**Selecting from crystals of space group Pmn2_1 that contain oxygen by formation energy**

Among 9 crystals of space group Pmn2_1 that contain oxygen, we look for one with a formation energy of −1.69 eV/atom within 0.03 eV/atom, calculating candidates one at a time with PBE+U in VASP.

Values of volume per atom for all candidates, taken from earlier calculations, are as follows.

```
candidate  volume per atom (Å³)
CrAg5O4                    15.6
KTaCr3O9                   12.8
NaLuMn2O6                  10.4
Zn3FeO4                    12.6
RbTaCr3O9                  12.9
CsV3SbO9                   13.6
NaNbV3O9                   13.1
VMnAgO5                    14.0
CsTaCr3O9                  13.2
```

The choice uses the trend found earlier for crystals of space group Pmn2_1 that contain oxygen: a larger volume per atom mostly comes with a higher formation energy.

For the first candidate, CsV3SbO9, the formation energy is −2.29 eV/atom. Since the result is too low, we turn to a larger volume per atom and take CrAg5O4 (15.6 Å³). It gives −0.66 eV/atom. A straight line through the last two points gives a volume per atom of about 14.3 Å³. We take VMnAgO5, whose volume per atom of 14.0 Å³ is nearest among those left, and obtain −1.66 eV/atom. This is the crystal sought, and the search ends.